This search looks among 9 crystals of space group P2 for one whose density is 5.8 g/cm³ within 0.2 g/cm³, calculating candidates one by one with PBEsol in the unnamed plane-wave code. Each candidate's mean atomic mass, already known, appears in the table below.

```
candidate     mean atomic mass (u)
GaSn2                        102.4
Mn2Fe2Ni7Pt5                 100.5
MgHfTa2O8                     57.7
GeSn7Sb4                     115.9
SiCO4                         17.3
SnCO4                         32.5
HfSiSn2O8                     47.7
ZrTi3O8                       30.2
GeCO4                         24.8
```

Among crystals of space group P2, a higher mean atomic mass has mostly gone with a higher density in earlier results, which helped direct the search.

The first calculation, for Mn2Fe2Ni7Pt5, yields 13.5 g/cm³.

Since the result lies above the target, we turn to a crystal with a lower mean atomic mass, namely SiCO4 (17.3 u), which yields 3.0 g/cm³.

A linear estimate from the last two results places the target near a mean atomic mass of 39.5 u, so we take SnCO4, the closest remaining candidate at 32.5 u, which yields 5.1 g/cm³.

This is too low, so a crystal with a higher mean atomic mass comes next: HfSiSn2O8, whose mean atomic mass is 47.7 u. It gives 7.3 g/cm³.

Taken together, the results so far and the rule that guided the search place the wanted crystal at a mean atomic mass between 32.5 u and 47.7 u, yet none of the candidates still untried falls in that interval. The closest result came from SnCO4, at 5.1 g/cm³, and the search ends here after four runs.